**The biaxial strain in the (001) plane at which Mg3Al4 (C2/m) reaches a given density**

The runs below search for the biaxial strain in the (001) plane that gives Mg3Al4 (C2/m) a density of 2.403 g/cm³, allowing 0.004 g/cm³ either way. They were done with LDA in the unnamed code. Within this data set, results can only be looked up at -1, 0, +1 and +2 %.

A first run is made at +2 %. It gives 2.322 g/cm³.

We know that stretching a crystal usually lowers its density. With the value so far too low, the next run is placed at 0 %. It gives 2.369 g/cm³.

Drawing a straight line through the last two results puts the target near -1.4 %. The closest setting that can be used is -1 %, and it gives 2.402 g/cm³.

That lies close enough to the target of 2.403 g/cm³, so no further runs are needed.